Searching films that contain manganese for a chosen surface energy

The task is to find which of 9 films that contain manganese has a surface energy of 1.88 J/m², to within 0.07 J/m². Calculations with PBEsol in VASP give the surface energy of one candidate at a time.

Previous calculations fix the mean nearest-neighbour distance of every candidate. The table below gathers these results.

\begin{tabular}{lrrr}
\hline
candidate & crystal structure & film & mean nearest-neighbour distance (Å) \\
\hline
MnFeNi(110) & I4mm & 6.9 Å & 2.3761 \\
MnAs(100) & Pnma & 10.8 Å & 2.3848 \\
MnAlGe(100) & P4/nmm & 5.8 Å & 2.4811 \\
MnFe2Ni3(001) & P2/m & 6.1 Å & 2.4395 \\
MnAl2Co(110) & P4/mmm & 7.9 Å & 2.4377 \\
MnFe3(110) & P4/mmm & 3.9 Å & 2.4147 \\
CaMn2Sb2(11-20) & P-3m1 & 6.3 Å & 2.6302 \\
Mn2CoNi(110) & P4/mmm & 8.1 Å & 2.3858 \\
MnCu2Sn(001) & Cmcm & 4.3 Å & 2.5973 \\
\hline
\end{tabular}

The choice follows a trend from earlier results for films that contain manganese: those with a larger mean nearest-neighbour distance mostly have a lower surface energy.

The first candidate is MnFeNi(110), and its surface energy is 2.91 J/m².

The value lies above the target, and MnAlGe(100), with a larger mean nearest-neighbour distance of 2.4811 Å, comes next. The calculation yields 1.71 J/m².

From the last two results, a linear estimate places the target at a mean nearest-neighbour distance of about 2.4662 Å. We choose MnFe2Ni3(001), whose mean nearest-neighbour distance of 2.4395 Å is nearest, and obtain 2.52 J/m².

This search ends without success. Judging by the guiding rule and the results to date, the wanted crystal should show a mean nearest-neighbour distance from 2.4395 Å to 2.4811 Å. The candidates not yet tried all lie outside that interval. The closest value comes from MnAlGe(100): 1.71 J/m².